Which biaxial strain in the (0001) plane brings the mean nearest-neighbour distance of CsNaF2 (R-3m) to 2.650 Å, give or take 0.001 Å? The answer comes from PBE calculations in VASP. At present, the runs are limited to 0, +0.5, +1 and +1.5 %.

The first run, at 0 %, gives 2.631 Å. The value so far is too low. Since stretching a crystal usually moves its atoms apart, the next run uses +1 %, which gives 2.644 Å.

Following a straight line through the last two points, the target should be reached near +1.46 %. At +1.5 %, the closest available setting, the result is 2.651 Å. This is within the tolerance, so the search ends here.